Finding the strain along [0001] under uniaxial stress that gives Sc2InN3 (P-3m1) a chosen band gap

Using G0W0@PBE in ABINIT, we look for the strain along [0001] under uniaxial stress that brings the band gap of Sc2InN3 (P-3m1) to 1.90 eV, within 0.01 eV. For the structure relaxation, r2SCAN was used, which is not the method behind the values shown here. Keep in mind that the settings are fixed in advance. Only -2, -1, 0, +1 and +2 % can be used.

A first calculation at -1 % yields 2.08 eV. That is too high. To find out which way to move, a second run at 0 % is needed. It gives 2.02 eV. Following a straight line through the last two points, the target should lie near +2.0 %. So the next run is at +2 %, the closest setting, and gives 1.90 eV. With this result close enough to 1.90 eV, the search ends after three runs.